The target is a mean nearest-neighbour distance of 2.433 Å for Al4GaAs5 (Cm), with a tolerance of 0.002 Å. Runs with PET-MAD-S 1.6+D3(BJ) in UPET are made at different values of the strain along [001] under uniaxial stress until it is met. No settings other than -3, -2, -1 and 0 % can be run.

The initial run is made at 0 % and gives 2.445 Å. Because stretching a crystal usually moves its atoms apart, the search can respond to a value that is too high in a definite way. It continues with -1 %. That run gives 2.433 Å. This result is within the tolerance. No further run is needed.